We have been determining, by calculation with PET-OMAD-S in UPET, which pressure gives NbMoN2 (P-3m1) a mean nearest-neighbour distance of 2.151 Å to within 0.002 Å. Our runs are restricted to 0, 5, 10 and 15 GPa, which means any answer must come from among these points.

At 0 GPa, the first calculation returned 2.180 Å. The value obtained so far was too high, and since pressure usually brings the atoms closer together, the search moved to 5 GPa, which gave 2.170 Å. A linear estimate from the latest two points places the target at roughly 14.5 GPa, and the run at the nearest setting, 15 GPa, returned 2.150 Å. Since this is within the tolerance, the search was complete.

For reference, every run mentioned above is collected in the following table in the order it was carried out.

| pressure (GPa) | mean nearest-neighbour distance (Å) |
|---|---|
| 0 | 2.180 |
| 5 | 2.170 |
| 15 | 2.150 |